A search by minimum direct gap among crystals that contain germanium

Question: which of 10 crystals that contain germanium has a minimum direct gap of 0.5 eV, within 0.1 eV? The minimum direct gap is calculated with LDA in GPAW 26.7.0, one candidate at a time. A relaxation with PBE preceded these calculations. The mean atomic mass is known for all of them. It is listed below.

```
candidate,mean atomic mass (u)
Si3Ge5 (P3m1),56
Li8GePbO8 (Amm2),26
Zr2HfGeO8 (Cm),47
Si3GeO8 (Immm),24
Si3GeO8 (C2),24
HfGe3F10 (Pmmm),42
SiGePbN4 (Pm),52
Si3Ge (Pmma),39
SiGeSnN4 (Pm),39
Si3Ge3N8 (P-6),30
```

In crystals that contain germanium, the minimum direct gap is mostly smaller where the mean atomic mass is higher. Earlier results show this, and we use it to choose.

The search begins with Si3Ge5, whose minimum direct gap is 0.3 eV.

Too low. Next comes a crystal with a lower mean atomic mass, SiGePbN4 (52 u). Result: 0.5 eV.

This crystal matches the target 0.5 eV. The search stops after two runs.